**Picking a crystal with a given formation energy from crystals that contain indium**

This search goes through 13 crystals that contain indium to find one with a formation energy of -1.6999 eV/atom, within 0.0600 eV/atom. The formation energy is calculated for one candidate at a time, using WC in SIESTA 5.4.2. Earlier calculations give the volume per atom for each candidate:

| candidate | structure | volume per atom (Å³) |
|---|---|---|
| GaIn3P4 | R3m | 24.5 |
| AlGa2InO6 | R3 | 10.2 |
| InN | wurtzite | 15.9 |
| GaInBi2O6 | R3 | 13.4 |
| AlIn3P4 | R3m | 24.4 |
| AlIn3N4 | R3m | 14.4 |
| In2NiAuPd2 | P3m1 | 16.2 |
| YSc2InN4 | P2/m | 12.4 |
| ScInN2 | C2/c | 12.1 |
| Al2Ga3InN6 | Cm | 11.9 |
| Al3In | P-6m2 | 18.9 |
| AlInAs2 | R3m | 25.9 |
| GaIn3Sb4 | Pmm2 | 33.6 |

The choice is guided by a trend seen in earlier results for crystals that contain indium: the ones with a larger volume per atom mostly have a higher formation energy.

We start with AlGa2InO6, which gives -2.1287 eV/atom. Since that falls short, we go for a larger volume per atom. GaInBi2O6, with a volume per atom of 13.4 Å³, gives -1.4649 eV/atom. A straight line through the last two results puts the target at a volume per atom of about 12.3 Å³. Of the candidates left, YSc2InN4 comes nearest (12.4 Å³), and it gives -1.6587 eV/atom. This crystal meets the target of -1.6999 eV/atom within the tolerance, and the search ends.